Among 13 crystals of space group I4/mmm, we look for a crystal whose linear thermal expansion coefficient at 300 K equals 10.8 ×10⁻⁶/K within 0.8 ×10⁻⁶/K. Each candidate is calculated in turn with PET-OMAD-S in UPET 0.3.1. Earlier calculations provide the Debye temperature for every candidate, as the following table shows.

| candidate | elastic Debye temperature (K) |
|---|---|
| K2HgO2 | 208.4 |
| Rb2HgO2 | 171.5 |
| YRu2P2 | 485.6 |
| BaPd2P2 | 307.5 |
| YRu2Ge2 | 334.1 |
| Sc3AlN4 | 923.7 |
| YSc2N3 | 769.5 |
| KRh2P2 | 325.0 |
| NbNi3 | 472.1 |
| Cs2HgO2 | 141.2 |
| LuAu2 | 199.5 |
| SrCo2Si2 | 465.4 |
| NbGa3 | 387.6 |

In earlier results for crystals of space group I4/mmm, the linear thermal expansion coefficient at 300 K is mostly smaller where the Debye temperature is higher. This guides which candidate we examine next. A first calculation for Rb2HgO2 gives 28.7 ×10⁻⁶/K. This is too high, so we turn to a crystal with a higher Debye temperature: YSc2N3, with 769.5 K, gives 9.4 ×10⁻⁶/K. To bring the value up, we select NbNi3, whose Debye temperature of 472.1 K is lower, and obtain 10.6 ×10⁻⁶/K. This crystal therefore matches the target of 10.8 ×10⁻⁶/K, and the search stops after three runs.